Biaxial strain in the (0001) plane as a means of fixing the density of WN (P6_3mc)

For WN (P6_3mc), the biaxial strain in the (0001) plane is sought that gives a density of 15.77 g/cm³, with a tolerance of 0.02 g/cm³. All runs use r2SCAN in VASP 6.6.1. Calculations can be carried out at the following settings only: -0.8, 0, +0.8 and +1.6 %.

Starting at 0 %, the calculation yields 16.09 g/cm³. At this stage the result is too high, and stretching a crystal usually lowers its density. Setting +0.8 % is therefore run next. It gives 15.92 g/cm³. On a linear estimate the target lies at about +1.51 %. Of the settings available, +1.6 % is nearest. It gives 15.76 g/cm³. This is within the tolerance, and the search ends.